The aim is to find the strain along [010] under uniaxial stress at which W2Mo2SeS7 (Pm) has a band gap of 1.465 eV, to within 0.009 eV. The runs use GFN1-xTB in tblite. Keep in mind that runs are restricted to -3, -2, -1 and 0 %.

A first run at -1 % comes out at 1.405 eV. That falls short of the target. A second run at -2 % should show the direction, and it gives 1.466 eV. That matches 1.465 eV within the tolerance, so no more runs are needed.